For PbS (rock salt), at which biaxial strain in the (001) plane does the strain normal to the plane come to 0.21 % within 0.04 %? This is settled by PBE calculations in Quantum ESPRESSO 7.5. The set-up allows -1.5, -0.75, +0.75 and +1.5 % only, so any answer has to come from one of these.

A first calculation at +1.5 % comes out at −0.37 %. −0.75 % was chosen next because a crystal that is stretched in a plane usually gets thinner across it and the last value was too low. It comes out at 0.20 %. Inside the tolerance, so no further runs are needed. Two runs in all.